The aim is the biaxial strain in the (001) plane giving KLaMg2O4 (P4/mmm) an in-plane stress of 3.72 GPa, within 0.90 GPa, found by PET-OMat-S calculations in UPET. Results are available solely for -3, -1.5, +1.5 and +3 %.

Initially, at −3 %, the value is −10.01 GPa. The value so far is too low. Since more stretching needs more tensile stress, the next run uses −1.5 %, which gives −4.81 GPa.

By a straight line through the two latest runs, the target lies at about +1.0 %, so +1.5 % is next, giving 4.14 GPa. As this lies within the tolerance, no further runs are needed. The search took three runs.